# Surface energy across a set of films with (10-10) faces that contain palladium

We search 11 films with (10-10) faces that contain palladium for a surface energy of 1.65 J/m², within 0.05 J/m², calculating one candidate at a time with MACE-MPA-0 in MACE.

The table below lists the mean nearest-neighbour distance of each candidate from earlier calculations.

\begin{tabular}{lrrr}
\hline
candidate & crystal structure & film & mean nearest-neighbour distance (Å) \\
\hline
Pd6SiGe2(10-10) & P-62m & 17.4 Å & 2.510 \\
FePd(10-10) & R-3m & 6.3 Å & 2.547 \\
NiPd(10-10) & R-3m & 5.4 Å & 2.513 \\
Ni2Pd(10-10) & CdI2 type & 9.1 Å & 2.461 \\
CuPd3Sn4(10-10) & P-3m1 & 10.7 Å & 2.690 \\
PdSb(10-10) & NiAs type & 7.2 Å & 2.704 \\
MnPdGe(10-10) & P-62m & 10.1 Å & 2.576 \\
Pd2Te3(10-10) & R-3 & 8.1 Å & 2.636 \\
Co2Pd(10-10) & CdI2 type & 11.4 Å & 2.440 \\
CoPd(10-10) & R-3m & 3.9 Å & 2.477 \\
Pd2Si(10-10) & P-62m & 17.0 Å & 2.456 \\
\hline
\end{tabular}

For films with (10-10) faces that contain palladium, earlier results indicate that the surface energy is mostly lower where the mean nearest-neighbour distance is larger. The choice of candidates follows this.

We start with MnPdGe(10-10), which gives 1.24 J/m².

This is too low, so a crystal with a smaller mean nearest-neighbour distance is next: NiPd(10-10), with a mean nearest-neighbour distance of 2.513 Å. It gives 1.65 J/m².

This crystal meets the target of 1.65 J/m² within the tolerance, and the search stops.